Search over pressure for the wanted density of MnCrSe2 (P-3m1)

The question for MnCrSe2 (P-3m1) is at which pressure its density reaches 6.191 g/cm³, within 0.040 g/cm³. We are answering it with PBE calculations in VASP. Runs are only possible at 0, 2.5, 5 and 10 GPa.

First up is the run at 0 GPa, which gives 5.955 g/cm³. Our current value is too low, and pressure raises the density. That tells us which side to search, so the next setting was 2.5 GPa, giving 6.183 g/cm³. This meets the target of 6.191 g/cm³ within the tolerance, and the search is finished.